## Search over strain along [11-20] under uniaxial stress for the wanted volume per atom of Li2CuN (P3m1)

The question for Li2CuN (P3m1) is at which strain along [11-20] under uniaxial stress its volume per atom reaches 10.823 Å³, within 0.020 Å³. We are answering it with PET-MAD-S 1.6 calculations in UPET. For now, the set of settings we can run is limited to 0, +1.5, +3 and +4.5 %.

First up is the run at 0 %, which gives 10.719 Å³.

Our current value is too low, and stretching a crystal usually gives it more volume. That tells us which side to search, so the next setting was +1.5 %, giving 10.815 Å³. This is close enough to the target of 10.823 Å³, and we stop after two runs.